Using PBE in VASP 6.6.1, I look for the biaxial strain in the (0001) plane at which the volume per atom of Ta4NbC5 (R-3m) equals 11.10 Å³, within 0.01 Å³. I can only run the calculations at -1.5, -1, -0.5 and 0 %, so the answer must be picked from these settings.

I start at 0 % and get 11.24 Å³. With the value too high, I look at what we know: stretching a crystal usually gives it more volume. This points me to -0.5 %, and that run gives 11.17 Å³. A straight line through the last two runs reaches the target at about -1.00 %. The nearest setting available is -1 %, and it gives 11.10 Å³. That is within the tolerance, which ends the search.